**Finding the pressure that gives BaZrSeO2 (P4/mmm) the wanted density**

The task is to determine the pressure that brings the density of BaZrSeO2 (P4/mmm) to 5.992 g/cm³ ± 0.020 g/cm³, by calculations with r2SCAN in the unnamed plane-wave code. Runs can be performed at 0, 2.5, 5 and 10 GPa and at no other settings.

Run one is made at 2.5 GPa and gives 5.854 g/cm³.

So far the result is too low. It is known that pressure raises the density. The search therefore moves to 5 GPa, which gives 5.978 g/cm³.

The result of 5.978 g/cm³ at 5 GPa lies within the tolerance. The search ends after two runs.